Calculations with vdW-DF-cx in SIESTA 5.4.2 are carried out at several settings of strain along [110] under uniaxial stress in order to determine where the volume per atom of Li2SnPb (P4/mmm) reaches 21.538 Å³, within 0.020 Å³. Runs can be carried out at -3, -1.5, 0, +1.5 and +3 % only.

An initial calculation at 0 % yields 21.425 Å³. The present value is too low. As stretching a crystal usually gives it more volume, the appropriate next setting is +3 %. The calculation at this setting gives 21.642 Å³.

On a linear estimate from the last two runs, the target lies near +1.6 %. The closest setting available is +1.5 %, and the result there is 21.541 Å³. The deviation from 21.538 Å³ is within the tolerance. The search is therefore complete after three runs.